# Tuning the minimum direct gap of HfNiGe (half-Heusler) by biaxial strain in the (001) plane

At which biaxial strain in the (001) plane does the minimum direct gap of HfNiGe (half-Heusler) come to 1.33 eV, within 0.01 eV? I used r2SCAN calculations in GPAW to find out. My runs can be set up at -3.6, -2.4, -1.2 and 0 % and nowhere else.

I started at -1.2 %, which gives 1.49 eV.

The value is too high. With a single run the direction is not yet clear, so I tried 0 % next, which gives 1.55 eV.

Taking the last two runs and joining them by a straight line gives about -4.4 % for the target. Running -3.6 %, the closest available, gives 1.34 eV.

With this result the search is finished, after three runs in total.